The question is at which biaxial strain in the (001) plane the strain normal to the plane of Zr2NiPtSi4 (Pm) reaches 2.257 %, within 0.200 %. Calculations with PBE in VASP provide the answer. Only the settings -2, -1, +1 and +2 % can be examined, as the runs are restricted to these values.

A first run at -1 % produces 1.135 %.

Because a crystal that is stretched in a plane usually gets thinner across it, a result that is too low points to the side of the range where -2 % lies, and the run at that setting gave 2.376 %.

This is close enough to the target of 2.257 %, and the search ended after two runs.

The runs suggest, on interpolation, that exactly 2.257 % is reached at about -1.90 %.